**Searching crystals of space group Fm-3m for a chosen maximum zone-centre phonon frequency without LO shift**

To find a maximum zone-centre phonon frequency without LO shift of 882 cm⁻¹, within 30 cm⁻¹, among 15 crystals of space group Fm-3m, we evaluate the candidates one at a time with MACE-MPA-0 in MACE. The known mean atomic mass of the candidates is collected in the following table.

| candidate | mean atomic mass (u) |
|---|---|
| TiGe2SnO6 | 41 |
| Ba2YNbO6 | 55 |
| Ni7Au | 76 |
| Cs2TeI6 | 128 |
| Sr2ZrSnO6 | 48 |
| Ca2ZrSnO6 | 39 |
| Na2YAgBr6 | 72 |
| Sr2MgReSe6 | 86 |
| CaTi2SnO6 | 35 |
| Ba2TiSiO6 | 45 |
| Na2NbVO6 | 29 |
| Nb3Mo | 94 |
| Ba2ZrSnO6 | 58 |
| Ba2ZrTiSe6 | 89 |
| ScHg2SbO6 | 66 |

For crystals of space group Fm-3m, earlier results link a higher mean atomic mass to a lower maximum zone-centre phonon frequency without LO shift in most cases, and the search relies on this link.

The first candidate is Sr2MgReSe6, and its maximum zone-centre phonon frequency without LO shift is 255 cm⁻¹.

To raise the result, the next candidate is Na2NbVO6, whose mean atomic mass of 29 u is lower. It gives 890 cm⁻¹.

This meets the target of 882 cm⁻¹, so this crystal is the one sought.